The aim is a volume per atom of 21.668 Å³ for Al3InSe4 (Pm-3m), within 0.007 Å³, and the strain along [110] under uniaxial stress needed for it is determined by calculation (r2SCAN, the unnamed code). Runs are possible at -0.8, 0, +0.8 and +1.6 % and at no other settings.

A first run was made at 0 %, giving 21.618 Å³. With the value so far being too low, the search is moved towards +0.8 %, because stretching a crystal usually gives it more volume. This run gives 21.670 Å³. The tolerance is met, so the search is ended here. Interpolation between the runs places the exact value of 21.668 Å³ at about +0.769 %.